For BAs (zinc blende), the question is which isotropic strain brings the width of the top valence band to 5.49 eV, within 0.03 eV. This is answered by calculations with r2SCAN in the unnamed code. Runs are limited to -3, -2.5, -2, -1.5, -1, -0.5 and 0 %, and no intermediate settings are available.

The first run, at 0 %, gives 5.41 eV. At the extreme setting used first, the value was too low. Settings on one side are therefore the only ones left, and -1 % was tried next. It gave 5.60 eV. The last two results define a straight line that meets the target at about -0.42 %. At -0.5 %, the nearest setting available, the value is 5.50 eV. The target value is thus reached within the tolerance, and the search ends at this point.

The following table collects all of these runs in the sequence in which they were performed.

| strain (%) | top valence band width (eV) |
|---|---|
| 0 | 5.41 |
| -1 | 5.60 |
| -0.5 | 5.50 |